## Finding a crystal with the wanted maximum gap near the Fermi level among gallium-doped crystals

Among 12 gallium-doped crystals, we look for a maximum gap near the Fermi level of 1.3 eV, within 0.1 eV. One candidate at a time, r2SCAN calculations in VASP give the maximum gap near the Fermi level.

Earlier calculations give the distance to the site's neighbours for every candidate, as the following table shows.

```
candidate   crystal structure                      defect  mean distance to neighbours (Å)
BeO                  P4_2/mnm  Ga-doped, cell of 32 atoms                             1.97
SiGe2Sn3N8               Imm2  Ga-doped, cell of 28 atoms                             2.11
Cd3HgSeS3                 R3m  Ga-doped, cell of 32 atoms                             2.38
MgZnSe2                  R-3m  Ga-doped, cell of 28 atoms                             2.69
SiGeSn2O8                Cmmm  Ga-doped, cell of 48 atoms                             2.00
BaAl2Sb2O7                R32  Ga-doped, cell of 48 atoms                             1.84
Si4GeSnC4                 I-4  Ga-doped, cell of 40 atoms                             2.29
Cd4Se3S                 P-43m  Ga-doped, cell of 32 atoms                             2.44
Sc2AlN3                  Cmcm  Ga-doped, cell of 24 atoms                             2.21
Al3As2P                 I-4m2  Ga-doped, cell of 30 atoms                             2.45
Mg2InAgTe4              I-42m  Ga-doped, cell of 32 atoms                             2.65
ZnCd3Se4                P-43m  Ga-doped, cell of 32 atoms                             2.49
```

We choose candidates using a trend from earlier results for gallium-doped crystals: where the distance to the site's neighbours is larger, the maximum gap near the Fermi level is mostly smaller. First comes Ga-doped ZnCd3Se4, with a result of 1.0 eV. The result is too low. Next comes Ga-doped Cd4Se3S, whose distance to the site's neighbours is smaller at 2.44 Å, and it yields 1.0 eV. Too low, so we pick Ga-doped Cd3HgSeS3, with a smaller distance to the site's neighbours of 2.38 Å, and get 0.6 eV. The result for Ga-doped Cd3HgSeS3 moves away from the target, against the rule of thumb, so the distance to the site's neighbours does not decide everything. Since the value is too low, we try Ga-doped Sc2AlN3, which has a smaller distance to the site's neighbours (2.21 Å). It gives 0.9 eV. A straight line through the last two results puts the target at a distance to the site's neighbours of about 1.98 Å. Of the crystals left, Ga-doped BeO comes nearest, with 1.97 Å. It gives 5.0 eV. Fitting a straight line to the last two results gives about 2.19 Å for the distance to the site's neighbours. The closest candidate left is Ga-doped SiGe2Sn3N8 (2.11 Å), which yields 1.3 eV. That makes this crystal the one we want, and we stop here.